### Finding a crystal with a set formation energy among crystals that contain scandium

Among 10 crystals that contain scandium, the aim was a formation energy of -2.59 eV/atom to within 0.09 eV/atom. Each candidate was calculated in turn with vdW-DF-C09 in SIESTA 5.4.2.

The volume per atom of each candidate was known from earlier calculations:

```
candidate,structure,volume per atom (Å³)
ScGaCu2O4,P-3m1,11.8
ScSbS2,C2/c,23.4
ScGa5N6,Cm,12.1
Y2ScAlO6,R-3,11.2
ScBiO3,R3c,13.5
ScBiS2,C2/c,24.3
Ba2Sc2CuO6,I4/mmm,14.5
Sc3CuO,Pm-3m,15.7
LaYScAlO6,R3,11.7
ScAlIn2O6,R3,11.5
```

Among crystals that contain scandium, earlier results had shown that the formation energy was mostly higher where the volume per atom was larger. We used this to pick candidates.

The first candidate was LaYScAlO6, with a formation energy of -3.74 eV/atom. This was too low, so the next candidate had a larger volume per atom: Sc3CuO, at 15.7 Å³. It gave -1.42 eV/atom. From a straight line through the two latest results, the target lay near a volume per atom of 13.7 Å³. We took ScBiO3, at 13.5 Å³, and obtained -2.64 eV/atom. With this result the crystal was identified, and the search was complete.